For Ba2In2O5 (Ima2), I need the share of Ba replaced by Sr that brings the formation energy to −2.0437 eV/atom, within 0.0030 eV/atom. The runs use PBE in VASP 6.6.1. The available settings are 0, 25, 50, 75 and 100 %, and nothing in between.

The first run, at 25 %, gives −2.0597 eV/atom. That is below the target. I cannot yet tell the direction, so I run 75 % as well. Result: −2.0928 eV/atom. A linear estimate gives about 1 %. I take 0 %, the nearest setting, and get −2.0450 eV/atom. That meets the target of −2.0437 eV/atom, and I end the search.